To find the pressure at which the density of states near the Fermi level of CdCu2SnO4 (P-3m1) is 0.523 states/eV per atom, within 0.004 states/eV per atom, I ran a series of calculations with PBE+U+D3(BJ) in GPAW 26.7.0. The crystal structures themselves had been relaxed beforehand with PBEsol. The settings open to us are 0, 4, 8 and 16 GPa, and no other values can be run.

At 0 GPa, the first calculation came out at 0.556 states/eV per atom.
Since the starting run sat at the extreme end of the range and its result was already too high, the search could only move the other way. I tried 8 GPa next and got 0.499 states/eV per atom.
Drawing a straight line through the last two results puts the target at roughly 4.6 GPa. The closest setting I could use was 4 GPa, and there the result was 0.523 states/eV per atom.
Since this lies within the tolerance, the search was complete after three runs.